# Selection of a crystal with a target density from crystals of space group Pm-3m

A density of 0.92 g/cm³, within 0.20 g/cm³, was sought among 11 crystals of space group Pm-3m by calculating one candidate at a time with BLYP in VASP.

The following table gives the known mean atomic mass of every candidate.

| candidate | mean atomic mass (u) |
|---|---|
| Al | 27.0 |
| Ti3AlC | 36.5 |
| V | 50.9 |
| Ca | 40.1 |
| Cr | 52.0 |
| Ba | 137.3 |
| Ge | 72.6 |
| Ni | 58.7 |
| Ru | 101.1 |
| Na | 23.0 |
| Mn | 54.9 |

Among crystals of space group Pm-3m, a higher mean atomic mass has been found in earlier results to go mostly with a higher density, and the choice of candidates was guided accordingly.

A value of 10.05 g/cm³ was obtained for the first candidate, Ru. As the value exceeded the target, Na, whose mean atomic mass is lower at 23.0 u, was calculated next and gave 0.93 g/cm³. The result matches the target of 0.92 g/cm³, and the search among the crystals was ended.